**Finding the biaxial strain in its plane that gives WS2 (single layer) a chosen maximum zone-centre phonon frequency without LO shift**

This search uses r2SCAN in GPAW to find the biaxial strain in its plane at which WS2 (single layer) reaches a maximum zone-centre phonon frequency without LO shift of 439.92 cm⁻¹ within 0.50 cm⁻¹. Keep in mind that the search is limited to the settings -1, -0.5, 0, +0.5 and +1 %, because runs can only be carried out at these.

We begin at −1 % and obtain 441.40 cm⁻¹. With the starting setting at one extreme and its result too high, the remaining options all lay in one direction. Following that direction, −0.5 % was run next and gave 438.89 cm⁻¹. The search ends without a setting that meets the target. The target of 439.92 cm⁻¹ lies between the results for −1 % and −0.5 %, which are neighbouring settings, but neither result is within the tolerance. The closer of the two is −0.5 %, with 438.89 cm⁻¹. A straight line between the two results reaches the target at about −0.71 %.